This page records a search among 12 crystals of space group Fm-3m for a Sommerfeld coefficient of 20.0 mJ/(K²·mol of atoms) (tolerance 0.4 mJ/(K²·mol of atoms)). Each candidate was calculated individually with PBEsol+DMFT as implemented in w2dynamics 1.1.5 on the bands of Quantum ESPRESSO 7.5. The geometries were taken from an earlier relaxation performed with r2SCAN. DMFT describes the paramagnet at 600 K.

For each candidate, the maximum instantaneous d-shell moment has already been calculated. These values are collected below.

```
candidate,max. instantaneous moment of a d shell (μB)
AlFe6SnC2,1.92
In2Ni6C,1.01
BaSrNb2O6,1.49
VW3,1.78
Ta3Nb,1.73
Nb6AlSnC2,1.73
W3Mo,1.71
Fe7Co,2.34
V3W,1.93
Ba2TiTaO6,1.31
Co7W,1.67
Ni7W,1.04
```

In earlier results for crystals of space group Fm-3m, crystals with a larger maximum instantaneous d-shell moment have mostly shown a larger Sommerfeld coefficient. This observation is used to choose among the candidates. Starting with VW3, the result is 1.1 mJ/(K²·mol of atoms). As the result falls short of the target, the search moves to a larger maximum instantaneous d-shell moment. The next candidate, Fe7Co (2.34 μB), yields 20.1 mJ/(K²·mol of atoms). The search ends with Fe7Co, whose value of 20.1 mJ/(K²·mol of atoms) meets the target. In total, two runs were needed.